The question addressed is which biaxial strain in the (0001) plane brings the Fermi velocity of Ru (hcp) to 7.175 ×10⁵ m/s, within 0.030 ×10⁵ m/s. Answers are obtained from SCAN calculations carried out in GPAW 26.7.0. Within this study, a crystal can be evaluated at -1.6, -0.8, 0, +0.8 and +1.6 % only.

The search begins at 0 %, where the result is 7.286 ×10⁵ m/s. The result lies above the target. To establish which way to proceed, the calculation is repeated at +0.8 %, with the result 7.159 ×10⁵ m/s. The result lies within the tolerance, so the search is concluded. An interpolation between runs places the exact value of 7.175 ×10⁵ m/s at approximately +0.699 %.